### A screen of crystals of space group P3m1 that contain selenium for a chosen band gap

We search 12 crystals of space group P3m1 that contain selenium for one with a band gap of 0.650 eV to within 0.040 eV, running RPBE calculations in SIESTA one candidate at a time. The candidates and their mean atomic mass, which is known in advance, are as follows.

| candidate | mean atomic mass (u) |
|---|---|
| Cd3HgSe2S2 | 95 |
| ZnBe2Cd3Se5S | 71 |
| Zn3Be3Se5S | 54 |
| ZnCd3Se2S2 | 78 |
| MgCdSe2 | 74 |
| Zn2CdHgSe4 | 95 |
| ZnCd3Sn2Se5S | 89 |
| MgCd3Se2S2 | 73 |
| BeCdSeS | 58 |
| BeCd3Se2S2 | 71 |
| Mg2ZnCd3Se5S | 73 |
| Cd3SnSe2S2 | 85 |

Earlier results for crystals of space group P3m1 that contain selenium show that those with a higher mean atomic mass mostly have a smaller band gap. We use this to guide the choice.

For Cd3HgSe2S2, the first candidate, we obtain 0.354 eV. Too low. We move to Cd3SnSe2S2, whose mean atomic mass is lower at 85 u, and get 0.977 eV. From a straight line through the last two points, the target should sit at a mean atomic mass of about 90 u. ZnCd3Sn2Se5S, at 89 u, is the closest one left and gives 0.564 eV. This search ends without a hit. The guiding rule, together with the three runs made, suggests a mean atomic mass somewhere from 85 u to 89 u, yet every candidate left to try sits outside that range. The nearest value came from ZnCd3Sn2Se5S, at 0.564 eV.